The aim is to find the biaxial strain in the (11-20) plane at which the minimum direct gap of NaNbS2 (P6_3/mmc) reaches 1.40 eV, within 0.01 eV. Calculations with PBEsol in GPAW answer this. The search is restricted to -3, -1.5, 0, +1.5 and +3 %, since runs are possible at these settings alone.

Starting at −3 %, the calculation returns 1.46 eV. The first run was made at an extreme setting. Its result was too high. This left only the settings on one side as candidates. The next choice was −1.5 %, which gave 1.44 eV. A straight line through the last two runs reaches the target at about +1.5 %. The nearest available setting is +1.5 %, which gives 1.30 eV. Following a straight line through the two latest results, the target should lie near −0.6 %. The run is made at 0 % and yields 1.40 eV. With this result, the target of 1.40 eV is met within the tolerance. The search is complete.

The table that follows records each run in the sequence in which it was performed.

| strain (%) | minimum direct gap (eV) |
|---|---|
| −3 | 1.46 |
| −1.5 | 1.44 |
| 1.5 | 1.30 |
| 0 | 1.40 |